Which pressure gives Sc3GaO6 (R3) a minimum direct gap of 4.51 eV? A deviation of up to 0.01 eV is accepted. The minimum direct gap is calculated with LDA in Quantum ESPRESSO. The choice of setting is limited to 0, 4, 8 and 12 GPa.

The first run, at 0 GPa, gives 4.44 eV. The result is too low, and the first run sat at the edge of the range. So only one direction is left. Running 4 GPa gives 4.51 eV. This is within the tolerance. The search ends.